## Search over pressure for a prescribed lattice parameter c of InNi2Au2Pd2Ge (P3m1)

At which pressure does InNi2Au2Pd2Ge (P3m1) attain a lattice parameter c of 33.472 Å, within a tolerance of 0.010 Å? Calculations with PBEsol in VASP are used to answer this. Calculations are available only at the following settings: 0, 1.5, 3 and 6 GPa.

At 3 GPa, the starting point, the calculation returns 33.419 Å. With the value too low, the relation that pressure usually shortens the lattice parameters determines the side on which to continue. The run at 1.5 GPa returns 33.468 Å. As this lies within the tolerance, the search terminates here.